## Screening films that contain phosphorus for a given electron affinity

The question is which of 8 films that contain phosphorus has an electron affinity within 0.03 eV of 4.10 eV. PBE calculations in Quantum ESPRESSO 7.5 are done for one candidate at a time. Values of the band gap from earlier calculations are available for the candidates and are summarised below.

| candidate | crystal structure | film | band gap (eV) |
|---|---|---|---|
| AlGaTlP3(010) | Imm2 | 8.0 Å | 1.131 |
| In5As3P2(11-20) | R3m | 4.3 Å | 1.641 |
| AlGa4P5(100) | Imm2 | 5.8 Å | 0.533 |
| GaIn2AsP2(010) | Imm2 | 8.3 Å | 0.941 |
| Ga4BiSbP2(11-20) | – | 8 Å, Bi at the surface | 0.984 |
| AlGaInP3(010) | Imm2 | 8.0 Å | 1.285 |
| GaInP2(11-20) | R3m | 8.1 Å | 1.416 |
| In3SbP2(100) | I-4m2 | 6.6 Å | 0.246 |

Earlier results for films that contain phosphorus show that those with a larger band gap mostly have a smaller electron affinity. This was used to guide the choice. The search begins with Ga4BiSbP2(11-20), which gives 3.66 eV. Since the value is too low, the next candidate should have a smaller band gap. AlGa4P5(100) (0.533 eV) is chosen and gives 4.95 eV. A straight line through the last two results puts the target at a band gap of about 0.830 eV. Of the candidates left, GaIn2AsP2(010) comes nearest, with 0.941 eV, and it gives 4.08 eV. The result matches the target of 4.10 eV, so this is the crystal sought. The search took three runs.